The question: which of 9 single layers has an effective electron mass of 0.62 mₑ, within 0.02 mₑ? The effective electron mass is calculated with HSE06 in VASP 6.6.1, for one candidate at a time.

From earlier calculations we have the band gap of all candidates. The table lists them.

| candidate | band gap (eV) |
|---|---|
| InSiS3 | 2.91 |
| InI3 | 2.86 |
| InBr3 | 4.23 |
| Ge2Bi2Te5 | 1.26 |
| Ge2Bi2S5 | 1.17 |
| In2Si2Te5S | 1.45 |
| InSiTeS2 | 2.31 |
| InCl3 | 5.40 |
| MgCl2 | 7.49 |

In single layers, band gap and effective electron mass mostly move together. Those with a larger band gap tend to have a larger effective electron mass. We choose with this in mind.

1. Start with In2Si2Te5S. The calculated effective electron mass is 0.36 mₑ.
2. The value falls short. We choose InSiS3 next, since its band gap, 2.91 eV, is larger. It gives 0.27 mₑ.
3. This goes the wrong way. InSiS3 breaks the rule of thumb, which shows that the band gap alone does not decide. The search continues. A larger band gap should bring the value up. So we try InCl3, at 5.40 eV. The result is 0.73 mₑ.
4. Drawing a straight line through the last two results suggests a band gap of about 4.80 eV. Next is InBr3, which comes nearest with 4.23 eV. It returns 0.61 mₑ.

So this crystal is the one sought. We stop here.